Task: find the pressure at which the mean nearest-neighbour distance of TaNbO4 (Cmmm) reaches 1.9767 Å, within 0.0040 Å. Calculations with MACE-MPA-0 in MACE 0.3.16 answer this. Permitted settings for the runs are 0, 5, 10 and 20 GPa. Intermediate values are not available.

Starting at 0 GPa gives 2.0203 Å.
Pressure usually brings the atoms closer together. As the value is too high, 5 GPa is the next setting to try. It gives 2.0027 Å.
A straight-line estimate gives about 12.4 GPa. The nearest setting, 10 GPa, yields 1.9890 Å.
The step moved toward the target but fell short, so 20 GPa is next: 1.9678 Å.
Look at 10 GPa and 20 GPa. No other setting lies between them. The target of 1.9767 Å falls between their results. But both results miss the tolerance. So the search ends with 20 GPa as the closest, at 1.9678 Å. Drawing a straight line between the two results gives about 15.8 GPa.